Finding the crystal among crystals of space group P-3m1 that contain oxygen with the wanted shear modulus

This search goes through 11 crystals of space group P-3m1 that contain oxygen looking for a shear modulus of 85.02 GPa, within 2.00 GPa. We run SevenNet-l3i5 in SevenNet 0.13.0 on one candidate at a time.

Earlier calculations already give the formation energy of each candidate, listed below.

| candidate | formation energy (eV/atom) |
|---|---|
| Ba2SrHf3O9 | -3.375 |
| TiAl2PbO6 | -2.356 |
| AlGaHg2O4 | -1.460 |
| HfAl2PbO6 | -2.543 |
| LiTi2O3 | -2.555 |
| Ba2SrSn3O9 | -2.179 |
| ZrAl2PbO6 | -2.483 |
| Ba3Zr2HfO9 | -3.283 |
| CdCu2SnO4 | -0.788 |
| Cs3Ta2NbO9 | -2.308 |
| ScGaCu2O4 | -1.832 |

For crystals of space group P-3m1 that contain oxygen, past results suggest that a lower shear modulus usually comes with a higher formation energy. We pick candidates with that in mind.

Our first calculation, for Cs3Ta2NbO9, gives 108.72 GPa. Too high. Going to a higher formation energy, we tried ScGaCu2O4 (-1.832 eV/atom) and got 47.20 GPa. The straight line through the last two results reaches the target at a formation energy of about -2.125 eV/atom, so Ba2SrSn3O9, with -2.179 eV/atom, is next. It comes out at 88.52 GPa. We are stopping the search at this point. Based on what we have computed and on the rule we followed, the wanted formation energy lies somewhere between -2.179 eV/atom and -1.832 eV/atom. None of the candidates still untried sits in that interval. For the record, Ba2SrSn3O9's value of 88.52 GPa was the closest we got.